We determine the biaxial strain in its plane at which the ionisation energy of Bi2Sb4Te6Se3 (single layer) reaches 5.16 eV within 0.01 eV, using PBE calculations in VASP. Calculations are available only at the following settings: 0, +1, +2 and +4 %.

The first setting, 0 %, yields 5.13 eV. An extreme setting was tried first. Its result was too low, which leaves only the settings on one side of it. Of these, +1 % is run next and gives 5.18 eV. The target of 5.16 eV falls between the results of the adjacent settings 0 % and +1 %, and neither result lies within the tolerance, so no setting qualifies. The best available is +1 %, giving 5.18 eV. Interpolating linearly gives an estimate of about +0.6 %.